This section searches for the strain along [100] under uniaxial stress that gives ScNbO4 (Cmmm) a uniaxial stress of -7.4 GPa, within 0.7 GPa, using LDA in SIESTA 5.4.2. Only the settings -1.6, -0.8, +0.8 and +1.6 % can be used for runs.

A first run at +1.6 % yields 7.0 GPa. The next run uses -0.8 %. It was chosen because the value so far is too high and because more stretching needs more tensile stress. The result is -3.8 GPa. A linear estimate based on the last two runs points to about -1.60 %. At -1.6 %, the closest setting available, we obtain -7.5 GPa. That is close enough to -7.4 GPa to fall within the tolerance, and the search stops after three runs.